Target: a substitution energy of 0.51 eV, within 0.08 eV. The candidates are 14 point defects in crystals that contain aluminium. We run PBEsol calculations in VASP 6.6.1, one crystal after another. Earlier calculations give the change in volume per atom of each candidate. The table below lists them.

```
candidate  crystal structure                      defect  change in volume (%)
Al3Ir             Cu3Au type  Ru-doped, cell of 32 atoms                −0.099
AlInP2                   R3m  Hg-doped, cell of 28 atoms                −0.386
Al2GaAs2P               P3m1  Si-doped, cell of 24 atoms                 0.107
TiAl6W                  C2/m  In-doped, cell of 24 atoms                 1.912
ScAl2            cubic Laves  Si-doped, cell of 24 atoms                −1.139
La3Al11                 Immm   Y-doped, cell of 28 atoms                −1.208
Al6Cu2Ru               P-3m1  Mn-doped, cell of 36 atoms                 0.306
Al4CoNi3              P4/mmm  Mn-doped, cell of 32 atoms                 0.390
Al5GaN6                 P3m1  Si-doped, cell of 48 atoms                 3.278
ZnAl2                  P-3m1  Si-doped, cell of 24 atoms                −0.674
Al5Co2              P6_3/mmc  Ni-doped, cell of 28 atoms                −1.442
Al3Cu2                I4/mmm  Cd-doped, cell of 25 atoms                 1.452
Hf8Al3Ge                P422  Zn-doped, cell of 24 atoms                −0.469
AlInO3                   R3c  Si-doped, cell of 40 atoms                −0.366
```

In earlier results for point defects in crystals that contain aluminium, candidates whose change in volume per atom is larger mostly have a substitution energy that is higher. We rely on this when choosing.

First up is Mn-doped Al6Cu2Ru, with a substitution energy of 1.04 eV. Above target. The next choice is Ru-doped Al3Ir, with a smaller change in volume per atom of −0.099 %. Its result is 0.54 eV. The result is close enough to the target. So this crystal is the one we wanted.